## Finding a crystal with a chosen minimum direct gap among crystals that contain potassium

Which of these 9 crystals that contain potassium has a minimum direct gap of 1.9 eV, within 0.1 eV? We calculate the minimum direct gap for one candidate at a time, using LDA in FLEUR. Before these calculations, the crystal structures had been relaxed with a different method, PBEsol.

We already have the mean atomic mass for all candidates, as listed here:

```json
[
  {"candidate": "RbKMg2F6", "structure": "P4/mmm", "mean atomic mass (u)": 28.7},
  {"candidate": "KNbO3", "structure": "P4mm", "mean atomic mass (u)": 36.0},
  {"candidate": "KPt2S3", "structure": "R-3m", "mean atomic mass (u)": 87.6},
  {"candidate": "K2SnSe3", "structure": "P-1", "mean atomic mass (u)": 72.3},
  {"candidate": "KMgH3", "structure": "cubic perovskite", "mean atomic mass (u)": 13.3},
  {"candidate": "K2PtCl6", "structure": "Fm-3m", "mean atomic mass (u)": 54.0},
  {"candidate": "K2TaNbO6", "structure": "P4/mmm", "mean atomic mass (u)": 44.8},
  {"candidate": "KMgCl3", "structure": "cubic perovskite", "mean atomic mass (u)": 34.0},
  {"candidate": "K2NbSbO6", "structure": "P4/mmm", "mean atomic mass (u)": 38.9}
]
```

Here is a helpful pattern from earlier results: among crystals that contain potassium, the minimum direct gap mostly falls as the mean atomic mass rises. So we let the mean atomic mass guide our choice.

We start with KMgCl3. Its minimum direct gap comes out as 4.6 eV. That is too high, so next we try a crystal with a higher mean atomic mass: K2SnSe3, whose mean atomic mass is 72.3 u. It gives 1.5 eV. The value is below the target. We move to a lower mean atomic mass and pick K2PtCl6, with 54.0 u, which gives 1.6 eV. Too low. So we look for a lower mean atomic mass and choose K2TaNbO6, at 44.8 u. Its result is 1.9 eV. We have found our crystal, so the search is finished.